**Setting the c-axis lattice thermal conductivity at 300 K of GaAlSb2 (P-4m2): a search over pressure**

The question is which pressure brings the c-axis lattice thermal conductivity at 300 K of GaAlSb2 (P-4m2) to 27.39 W/(m K), within 0.70 W/(m K). Calculations with PBEsol in VASP answer it. The available settings are limited to 0, 2, 4 and 6 GPa.

The first run, at 0 GPa, gives 30.80 W/(m K). Run one sat at the edge of the available settings and came out too high. With one side left to search, 4 GPa is next. Result: 21.42 W/(m K). A straight line through the last two runs reaches the target at about 1.5 GPa. The nearest available setting, 2 GPa, gives 26.91 W/(m K). The target was 27.39 W/(m K). This result is within tolerance, and the search stops here.